### Search for a target band gap among crystals that contain sodium

To find which of 11 crystals that contain sodium has a band gap of 6.742 eV within 0.300 eV, candidates are calculated singly with WC in FLEUR. Before these calculations, all structures had been relaxed with PBEsol. For each candidate, the mean atomic mass is known in advance:

\begin{tabular}{lr}
\hline
candidate & mean atomic mass (u) \\
\hline
NaMgAs (P4/nmm) & 40.7 \\
Na2O (rutile) & 20.7 \\
CsNaS (P4/nmm) & 62.7 \\
NaLaSn2O6 (P4/mmm) & 49.5 \\
KNaPdH4 (I-4m2) & 24.6 \\
NaTlO2 (R-3m) & 64.8 \\
NaLi3F4 (Pm-3m) & 15.0 \\
Na3Li2F5 (R-3m) & 17.8 \\
NaLi2Bi (Heusler) & 61.5 \\
NaAgBi2O6 (R3) & 64.5 \\
Na2AgSn (F-43m) & 68.1 \\
\hline
\end{tabular}

For crystals that contain sodium, earlier results link the mean atomic mass to the band gap: where the mean atomic mass is higher, the band gap is mostly smaller. The choice of candidates follows this. The search starts with NaLaSn2O6, which gives 1.610 eV. Too low, so the search moves to a lower mean atomic mass. NaLi3F4, with 15.0 u, gives 7.796 eV. Linear estimation places the target at a mean atomic mass near 20.9 u. Among the candidates left, Na2O lies nearest, at 20.7 u, and its result is 1.076 eV. A linear estimate from the last two results gives a mean atomic mass of about 15.9 u. Of the remaining candidates, Na3Li2F5 (17.8 u) is closest. It yields 6.873 eV. This crystal satisfies the target, and no further candidates are needed.